### Finding the pressure that gives ZrTiPd2Sn2 (P-4m2) the wanted density

We look for the pressure at which ZrTiPd2Sn2 (P-4m2) has a density of 8.07 g/cm³, within 0.02 g/cm³, and run PET-MAD-S 1.6 calculations in UPET to find it. Only 0, 2, 4 and 6 GPa are available as settings for the runs.

At 6 GPa, the first calculation yields 8.31 g/cm³. With the value too high, we turn to 4 GPa, because pressure raises the density. This run gives 8.20 g/cm³. Fitting a straight line to the last two runs puts the target near 1.6 GPa. We take 2 GPa, the closest setting, which yields 8.07 g/cm³. The result falls within the tolerance, and we stop after three runs.